Calculations with PBEsol in VASP 6.6.1 were used to determine the biaxial strain in the (0001) plane for which KAlSiO4 (P31c) reaches a band gap of 4.659 eV, within 0.010 eV. Calculations are available only at -3, -2, -1 and 0 %, so the answer is limited to these settings.

At 0 %, the starting point, the result is 4.524 eV.

With the first run at an extreme setting giving too low a value, there was only one way to go, and −1 % was run next, giving 4.598 eV.

By a linear estimate from the last two results the target lies near −1.8 %, so the next run was at −2 %, the closest available, giving 4.664 eV.

With this the target of 4.659 eV is met within the tolerance, and the search is complete.